### Matching a chosen density of states near the Fermi level within crystals that contain potassium

We are looking for a crystal with a density of states near the Fermi level of 0.81 states/eV per atom, give or take 0.05 states/eV per atom, among 15 crystals that contain potassium. Each candidate is calculated in turn with r2SCAN, using GPAW.

The volume per atom of each candidate is known from earlier calculations:

```
candidate,volume per atom (Å³)
KRu2BiO6 (Imm2),12.06
KZn2Ga (F-43m),21.15
KLaTa2O6 (Fm-3m),12.99
K2CoF4 (I4/mmm),15.22
KHg2 (Imma),31.38
KS (rock salt),32.40
KMg2Ga (F-43m),25.85
K2IrF6 (P-3m1),14.48
K2TaI6 (Fm-3m),41.27
KLaNb2O6 (I-42m),12.94
KO2 (I4/mmm),16.26
KNb2BiO6 (I-42m),12.89
K2TaBr6 (Fm-3m),31.83
K2ZrMoO6 (P4/mmm),13.20
KCuP (P6_3/mmc),22.61
```

The choice is steered by earlier results for crystals that contain potassium, in which volume per atom and density of states near the Fermi level mostly rise together, a larger volume per atom going with a higher density of states near the Fermi level. First up is KLaTa2O6, which gives 0.29 states/eV per atom. Too low. Moving to a larger volume per atom, we try KO2 (16.26 Å³), which gives 1.63 states/eV per atom. By a linear estimate the target sits at a volume per atom of about 14.26 Å³, so the next candidate is K2IrF6, with 14.48 Å³, the nearest of those left. Result: 0.80 states/eV per atom. That is the one. Three runs in all.